The question addressed here is which biaxial strain in the (010) plane gives LaSO (Cmce) a volume per atom of 18.990 Å³, with a tolerance of 0.040 Å³. The answer is obtained from PET-OMAD-S calculations in UPET 0.3.1. Calculations are available only at the following settings: -3.6, -2.4, -1.2 and 0 %.

A first calculation is carried out at 0 %. It gives 19.201 Å³. With the value too high, the relation that stretching a crystal usually gives it more volume determines the side on which to continue. The run at -2.4 % returns 18.736 Å³. Fitting a straight line to the two most recent runs gives an estimate of about -1.1 %. The nearest setting that can be used is -1.2 %, where the result is 18.983 Å³. The deviation from 18.990 Å³ is within the tolerance. The search is therefore complete after three runs.

For reference, all runs described above are summarised below in chronological order.

```
strain (%)  volume per atom (Å³)
0                         19.201
-2.4                      18.736
-1.2                      18.983
```